Goal: a density of 6.229 g/cm³ (tolerance 0.030 g/cm³) for NbAlN2 (P-3m1), by adjusting the biaxial strain in the (0001) plane. Method: PBE in CP2K. In this setup, runs are possible only at -2.4, -1.2, 0, +1.2 and +2.4 %.

Starting point: +2.4 %, result 5.991 g/cm³. The value so far is too low. Since stretching a crystal usually lowers its density, I moved to 0 %, which gave 6.239 g/cm³.

The result lies within the tolerance of the target, so no further runs are needed. I estimate by interpolation that exactly 6.229 g/cm³ is reached at about +0.10 %.